The question is which strain along [001] under uniaxial stress brings the minimum direct gap of MgCdW2O8 (P2) to 4.849 eV within 0.006 eV. It is answered by runs with HSE06@PBE in GPAW. Before these calculations, all crystal structures had been relaxed with r2SCAN. Runs are possible only at 0, +1.2, +2.4 and +3.6 %.

The search starts at +1.2 %. The result is 4.931 eV.

The result lies above the target. The direction is not yet known from a single run. A second run at 0 % gives 4.955 eV.

That moved away from the target. So the search turns to the other side, at +2.4 %, which gives 4.904 eV.

The result is still short of the target, though it moved the right way. The next run, at +3.6 %, gives 4.845 eV.

The run at +3.6 % gives 4.845 eV, which meets the target. The search took four runs.